The effective electron mass of crystals that contain magnesium and the search for a target value

Which of 8 crystals that contain magnesium has an effective electron mass of 0.36 mₑ, within 0.01 mₑ? To answer this, we run revPBE calculations in SIESTA, one candidate at a time. The crystal structures come from an earlier relaxation with PBE.

The following table shows the minimum direct gap of the candidates, which earlier calculations provide.

```
candidate   structure  minimum direct gap (eV)
MgZnGe2O6          R3                    2.956
Mg3ZnSe4         Cmmm                    0.982
MgZnSn2O6          R3                    2.039
MgGeO3           C2/c                    2.704
MgHgC2O6          R-3                    3.147
MgCd5Se3S3       P3m1                    1.049
MgZn5Se3S3       P3m1                    1.803
MgZnSi2O6          R3                    4.645
```

Earlier results for crystals that contain magnesium show that those with a larger minimum direct gap mostly have a larger effective electron mass. I use this to guide the choice.

The first candidate is MgHgC2O6, and its effective electron mass is 0.98 mₑ. To bring the result down, we look for a crystal with a smaller minimum direct gap. MgCd5Se3S3, at 1.049 eV, gives 0.12 mₑ. Drawing a straight line through the last two points, we find the target at a minimum direct gap of roughly 1.634 eV. We choose MgZn5Se3S3, whose minimum direct gap of 1.803 eV lies closest, and obtain 0.16 mₑ. Since the last value is too low, the next candidate is MgGeO3, with a larger minimum direct gap of 2.704 eV. We obtain 0.36 mₑ. This matches 0.36 mₑ within the tolerance, so the search ends here after four runs.